### Tuning the volume per atom of AlP (zinc blende) through the share of P replaced by N

The question for AlP (zinc blende) is this: at which share of P replaced by N does its volume per atom come to 20.17 Å³, within 0.50 Å³? Calculations with PBEsol in Quantum ESPRESSO will tell us. In answering this, we are restricted to the settings at which a run can be made, namely 0, 25, 50, 75 and 100 %.

The search opens with a run at 100 %, which gives 10.50 Å³. The first run was made at one end of the range of settings, and its value came out too low. Only settings on one side of it are left to try, so we turn next to 75 %, which gives 12.62 Å³. The last step went in the right direction but not far enough, so we move further on, to 25 %. It gives 17.35 Å³. The direction was right and the step too short, so we continue to 0 % and find 20.43 Å³. Since this is within the tolerance of the target, the search ends at this point. Between the runs, interpolation puts the point of exactly 20.17 Å³ near 2.1 %.